**Tuning the minimum direct gap of Cd2SnO4 (Pbam) by biaxial strain in the (100) plane**

Using CP2K 2026.2 with PBEsol, runs at several values of the biaxial strain in the (100) plane are made until the minimum direct gap of Cd2SnO4 (Pbam) is within 0.009 eV of 0.489 eV. The crystal structures were relaxed with HSE06 before these calculations. Runs are available only at the following settings: -2.4, -1.2, 0, +1.2 and +2.4 %.

The search starts at 0 %, which gives 0.441 eV. The result falls short of the target. A second run at +1.2 % is needed to see which way to go, and it gives 0.394 eV. A linear estimate based on the last two runs suggests -1.2 %. Since -1.2 % is the nearest setting available, that is where the next run goes. It gives 0.485 eV. That is within the tolerance, so the search ends here.